The question now is which of 12 crystals of space group Pmc2_1 has a mean nearest-neighbour distance of 2.632 Å, to within 0.020 Å. I calculate the mean nearest-neighbour distance with PET-OMat-S in UPET 0.3.1, one candidate at a time.

What I have to start with is the mean atomic mass of each candidate, listed below.

```
candidate,mean atomic mass (u)
NiPdSn2,101
PdPtSiGe,101
In2SbAs,107
AlInAs2,73
PdIrSi2,89
ScGaN2,36
Al2SbAs,63
Cu2BrCl,61
TiWO5,45
MgCdSe2,74
Ga2SbAs,84
ZrRuSi2,62
```

Earlier results for crystals of space group Pmc2_1 show that those with a higher mean atomic mass mostly have a larger mean nearest-neighbour distance. I use this to guide my choice.

The first candidate is PdIrSi2. It gives 2.426 Å. The value falls short, so I look for a higher mean atomic mass and pick In2SbAs, at 107 u. Its result is 2.734 Å. The result is too high. The next candidate should have a lower mean atomic mass, so I take NiPdSn2, with 101 u, and obtain 2.619 Å. This is close enough to the target of 2.632 Å, so I stop here with this crystal after three runs.